At which strain along [100] under uniaxial stress does the volume per atom of HfTi3Si4 (Pmmm) reach 14.804 Å³? A deviation of 0.004 Å³ is allowed. The runs use PBEsol in VASP. The settings at which a calculation may be performed are restricted to -3, -2, -1 and 0 %.

The first result is 14.850 Å³. It comes from the run at 0 %. So far the result was too high. It is known that stretching a crystal usually gives it more volume. That pointed to -2 % as the next setting. The run gave 14.801 Å³. This is within the tolerance. The search ends here. The runs can be interpolated. They place the exact value of 14.804 Å³ near -1.88 %.